The task was to set the biaxial strain in the (010) plane so that Ga2O3 (C2/m) had a band gap of 3.64 eV, within 0.01 eV. Calculations with HSE06@PBE in GPAW answered it. We did not relax the structures here. That had been done earlier with PBE. The available settings were -0.5, 0, +0.5 and +1 %. No others could be used.

At +0.5 %, the first run gave 3.59 eV. The result fell short. We needed a second point, so we ran at -0.5 %. The value was 3.71 eV. Fitting a straight line to the last two points gave about +0.08 %. At 0 %, the nearest available setting, the value was 3.65 eV. That met the tolerance. The search was over after three runs.

The runs were as follows, in order.

```
strain (%)  band gap (eV)
0.5                  3.59
-0.5                 3.71
0                    3.65
```